Among 12 crystals of space group P2_1 that contain germanium, we searched for one with a density of 7.8 g/cm³, within 0.3 g/cm³, calculating one candidate at a time with VASP at the LDA level.

The mean atomic mass of each candidate, which was already known, is listed in the following table.

```
candidate	mean atomic mass (u)
SiGe	50.36
Pt2SiGe	122.72
Ni2SiGe	54.53
Co2SiGe	54.65
Zn2SiGeN4	35.94
NiPdPt2Ge4	105.72
Mg2SiGeN4	25.67
Pd2SiGe	78.39
SiGeO4	27.45
ZrGeO4	37.98
Pd4Ge2SnPb	112.11
SiGeN2O	28.95
```

Among crystals of space group P2_1 that contain germanium, a higher mean atomic mass has mostly gone with a higher density in earlier results, and the choice of candidates is guided by this. The search starts with Pd2SiGe, which yields a density of 8.9 g/cm³. Being too high, this led us to a candidate with a lower mean atomic mass, namely Ni2SiGe (54.53 u), for which the calculation gives 7.8 g/cm³. This crystal is therefore the one that was looked for, and the search ends after two runs.